Sought: a crystal, out of 12 crystals of three elements, whose electronic permittivity is within 0.200 of 3.481. Method: PBEsol. Program: VASP 6.6.1. One candidate per run. Values of the minimum direct gap from earlier calculations are given for each candidate in the table below.

```
candidate        minimum direct gap (eV)
SrCdF4 (P4/nmm)                      3.8
MgZn5Te6 (Pmm2)                      1.3
HfGe5N8 (I-4)                        1.5
Cs2NaI3 (P-3m1)                      3.6
SrMgF4 (P4/nmm)                      5.8
ZrGe3O8 (Cmmm)                       1.8
Ca2AsI (R-3m)                        1.7
Y3GaO6 (R3)                          4.3
Al4AsP3 (P-4m2)                      1.4
LiYS2 (R-3m)                         2.8
KTlBr2 (P-3m1)                       3.1
SrZn2O3 (Immm)                       1.9
```

For crystals of three elements, earlier results indicate that the electronic permittivity is mostly lower when the minimum direct gap is larger. This is used to select candidates.

The search begins with SrCdF4, for which the calculated electronic permittivity is 2.563. Since the result falls short of the target, the search turns to KTlBr2, whose minimum direct gap is smaller, at 3.1 eV. Its result is 3.608. With a deviation from 3.481 inside the tolerance, this crystal is the one sought.